This section asks what biaxial strain in the (100) plane brings the minimum direct gap of GaCuSeS (Cc) to 0.55 eV. A tolerance of 0.02 eV applies, and the calculations use r2SCAN in VASP. Before these calculations, all structures had been relaxed with PBE. No settings other than -2.4, -1.2, 0, +1.2 and +2.4 % can be run.

The first setting tried is 0 %. It gives 0.63 eV.
The result lies above the target. A single run gives no direction, so the next run is at −1.2 %. This yields 0.72 eV.
The last two runs define a straight line that meets the target at roughly +1.1 %. The setting +1.2 % lies closest to this. It gives 0.54 eV.
This result is within the tolerance. No further run is needed.